## Screening crystals of space group Pm-3m that contain selenium for a given shear modulus

To find which of 9 crystals of space group Pm-3m that contain selenium has a shear modulus within 0.9 GPa of 18.7 GPa, I calculated the candidates in turn with PBEsol, using the unnamed plane-wave code. The table below lists the formation energy of each candidate, which I took from earlier calculations.

| candidate | formation energy (eV/atom) |
|---|---|
| CaSn3Se3S | −0.85 |
| Al3InSe4 | −0.40 |
| CaSn3Se4 | −0.85 |
| Ca3VSe4 | −1.53 |
| Sn3PbSe4 | −0.46 |
| La4Se3S | −2.07 |
| La4SeS3 | −2.19 |
| In4SeS3 | −0.44 |
| AlIn3Se4 | −0.40 |

Earlier results for crystals of space group Pm-3m that contain selenium show that those with a higher formation energy mostly have a lower shear modulus, so I used that to guide my choice. The first crystal I calculated was La4Se3S, which gave 37.7 GPa. The result exceeded the target, and a candidate with a higher formation energy was chosen, CaSn3Se3S at −0.85 eV/atom. This gave 29.6 GPa. Too high. Next I took Al3InSe4, whose formation energy is higher (−0.40 eV/atom), and got 19.1 GPa. So this one fits, and I did not need to look further.